**Ionisation energy among films that contain nitrogen**

The question here is which of 11 films that contain nitrogen reaches an ionisation energy of 6.410 eV, give or take 0.060 eV. We calculated the ionisation energy one candidate at a time, using PBE+D3(BJ) in SIESTA. All crystal structures come from an earlier relaxation with PBE. For each candidate, the band gap is known from previous calculations:

| candidate | crystal structure | film | band gap (eV) |
|---|---|---|---|
| LiPN2(110) | I-42d | 9.7 Å | 2.881 |
| GaIn2As2N(100) | I-4m2 | 4.0 Å | 0.287 |
| InAlN2(100) | Pna2_1 | 5.8 Å | 1.308 |
| Sn3N4(0001) | P6_3/m | 3.5 Å | 1.214 |
| SiGeN2O(010) | Cm | 6.0 Å | 1.684 |
| AlN(10-10) | wurtzite | 10.8 Å | 2.681 |
| SrMg2N2(11-20) | P-3m1 | 3.6 Å | 0.681 |
| AlGaPN(11-20) | R3m | 3.5 Å | 2.512 |
| ZnSiN2(010) | Pna2_1 | 12.6 Å | 2.597 |
| Ga2InN3(010) | Cm | 10.0 Å | 0.884 |
| Si3N4(0001) | P6_3/m | 5.9 Å | 2.202 |

For films that contain nitrogen, a larger band gap usually goes along with a higher ionisation energy, based on earlier results. This helped us choose the next candidate.

We started with Sn3N4(0001), which gives 5.942 eV. This is lower than we want, so we went to SiGeN2O(010), whose band gap of 1.684 eV is larger. We get 6.438 eV. That is close enough, so this is the one.